Which of these 13 crystals with the Heusler structure reaches a minimum optical phonon frequency of 222.71 cm⁻¹? A miss of up to 5.00 cm⁻¹ is allowed. We compute the minimum optical phonon frequency of one candidate after another, using PBEsol in VASP.

From earlier calculations we have the mean nearest-neighbour distance of all candidates. The table lists them.

```
candidate  mean nearest-neighbour distance (Å)
MnFe2Si                                   2.39
Ta2GaMo                                   2.76
Zn2CuAu                                   2.63
Cu2AgSn                                   2.71
ZrAlCd2                                   2.94
Li2CdSb                                   2.90
TaCo2Sn                                   2.63
ZnPd2Bi                                   2.82
LiAl2Ni                                   2.53
ZrZnIr2                                   2.72
TiNi2Pt                                   2.54
MgZnCu2                                   2.59
MgCdAg2                                   2.85
```

For crystals with the Heusler structure, earlier results link mean nearest-neighbour distance and minimum optical phonon frequency. Where the mean nearest-neighbour distance is larger, the minimum optical phonon frequency is mostly lower. That steers the search.

The first candidate is TiNi2Pt. Its minimum optical phonon frequency comes out at 146.80 cm⁻¹.

Too low. The next candidate should have a smaller mean nearest-neighbour distance. We take MnFe2Si (2.39 Å), which gives 252.14 cm⁻¹.

That is too high. So we pick a crystal with a larger mean nearest-neighbour distance: LiAl2Ni, whose mean nearest-neighbour distance is 2.53 Å. It gives 220.16 cm⁻¹.

This is the crystal we were looking for.